Which of 11 crystals of space group R3m has a maximum zone-centre phonon frequency without LO shift of 215 cm⁻¹, to within 20 cm⁻¹? We calculate the maximum zone-centre phonon frequency without LO shift one candidate at a time with PBE in the unnamed code. From earlier calculations, the candidates have the following volumes per atom.

```
candidate   volume per atom (Å³)
Si4SnC5                   11.609
InB3Sb4                   22.297
Si4PbC5                   11.956
Si4GeC5                   10.833
In4CdAs4Se                29.670
ZrAgS2                    19.642
Al2Ga3Sb5                 30.065
Al5As2P3                  21.890
NaZrS2                    20.306
AlInAs2                   26.379
Ti2GaNi2P                 14.590
```

Among crystals of space group R3m, a larger volume per atom has in earlier results mostly gone with a lower maximum zone-centre phonon frequency without LO shift, and we use this to pick the next candidate.

The search begins with AlInAs2. Its calculated maximum zone-centre phonon frequency without LO shift is 338 cm⁻¹. This is too high, so we go to a crystal with a larger volume per atom: In4CdAs4Se, whose volume per atom is 29.670 Å³. It gives 211 cm⁻¹. So this is the crystal that matches the target of 215 cm⁻¹, and the search ends.